For Zr3HfO8 (Amm2), we searched for the biaxial strain in the (010) plane yielding a volume per atom of 11.208 Å³ within 0.030 Å³, with each run calculated at the PBEsol level in VASP 6.6.1. Runs can be carried out only at -1.5, 0, +1.5 and +3 %, with no intermediate settings.

A first calculation at 0 % gives a value of 11.020 Å³. So far the value is too low. It is known that stretching a crystal usually gives it more volume, and the search therefore continues with +3 %, for which we obtain 11.431 Å³.

According to a linear estimate from the last two runs, the target is reached at about +1.4 %. At +1.5 %, the closest available setting, we find 11.223 Å³. This agrees with the target of 11.208 Å³ within the tolerance, and the search therefore ends here.